Among 9 crystals that contain selenium, we look for one that reaches a band gap of 0.77 eV, within 0.05 eV, calculating each candidate with revPBE+D3(BJ) in GPAW 26.7.0.

The following table collects the volume per atom of the candidates, as earlier calculations give it.

```
candidate    structure  volume per atom (Å³)
Ga4SeS3           P3m1                21.910
Ga2TeSe          P-6m2                26.561
Al4SeS3           P3m1                21.540
In4SeS3           P3m1                26.392
Hg2SeS           P-4m2                27.442
In2SeS           P-6m2                26.950
SnSe2         P6_3/mmc                23.855
ZnSe       zinc blende                22.287
Al4Se3S           P3m1                22.971
```

Among crystals that contain selenium, a larger volume per atom mostly goes with a smaller band gap, as earlier results show. The search uses this to choose its candidates.

Starting with Al4SeS3, we find a band gap of 1.17 eV. A larger volume per atom should bring the value down, so we try Al4Se3S (22.971 Å³) and find 1.13 eV. The result lies above the target. We therefore turn to In4SeS3, whose volume per atom of 26.392 Å³ is larger, and obtain 0.75 eV. In4SeS3 meets the target with 0.75 eV, after three runs.